A target electron affinity among films that contain fluorine

The question here is which of 8 films that contain fluorine has an electron affinity of 3.5 eV, within 0.1 eV. The electron affinity is calculated for one candidate at a time with PBEsol in SIESTA.

Values of the band gap, known from earlier calculations, are collected below for all candidates.

```
candidate        crystal structure                   film  band gap (eV)
MgF2(100)                   rutile                 11.6 Å           6.24
SrF2(311)                 fluorite                  5.3 Å           5.26
BaSrI2F2(11-20)               R-3m                  4.3 Å           3.76
CaF2(010)                   Pmc2_1                  8.3 Å           5.72
MgZnF4(100)                P-42_1m                  9.5 Å           4.77
NaF(001)                 rock salt                 13.9 Å           6.07
ZnCdPF(11-20)                P-6m2                  4.0 Å           1.62
Cs2PtBr4F2(110)                  –  8 Å, F at the surface           1.53
```

For films that contain fluorine, earlier results indicate that a larger band gap usually comes with a smaller electron affinity. The search uses this as a guide.

The first candidate is SrF2(311), with an electron affinity of 0.5 eV.

To bring the value up, the next candidate is Cs2PtBr4F2(110), whose band gap is smaller at 1.53 eV. The result is 4.1 eV.

The last two results, joined by a straight line, point to a band gap of about 2.15 eV. With 1.62 eV, ZnCdPF(11-20) comes closest of the remaining candidates. Its result is 3.8 eV.

The result is too high, so the next candidate should have a larger band gap: BaSrI2F2(11-20), at 3.76 eV, which gives 1.6 eV.

Taken together, the four runs narrow the expected band gap of the wanted crystal to the range between 1.62 eV and 3.76 eV, with 3.5 eV as the aim. None of the candidates not yet tried lies in that range, so the search stops here. The closest value obtained was 3.8 eV, for ZnCdPF(11-20).